Among 12 crystals of space group P6_3/mmc, we looked for a crystal with a maximum zone-centre phonon frequency without LO shift of 121.83 cm⁻¹, within 5.00 cm⁻¹. Each candidate was calculated separately with EAM in LAMMPS 22 Jul 2025.

For all candidates, the mean atomic mass was available in advance, as listed in the following table.

```
candidate  mean atomic mass (u)
MgAlAu2                  111.31
Ni2Mo                     71.11
TiAg3                     92.87
Ni2Pd                     74.60
Au                       196.97
Pd                       106.42
Fe2Pd                     72.70
CoCu3                     62.39
Cu                        63.55
Ag3Pt                    129.67
Ni                        58.69
Re                       186.21
```

Earlier results for crystals of space group P6_3/mmc showed that those with a higher mean atomic mass mostly had a lower maximum zone-centre phonon frequency without LO shift, and this guided the choice of candidates. We started with CoCu3, which gave 277.54 cm⁻¹. Since the value was too high, the next candidate had a higher mean atomic mass. This was Au, with a mean atomic mass of 196.97 u, and it gave 119.01 cm⁻¹. This was the crystal in question, found after two runs.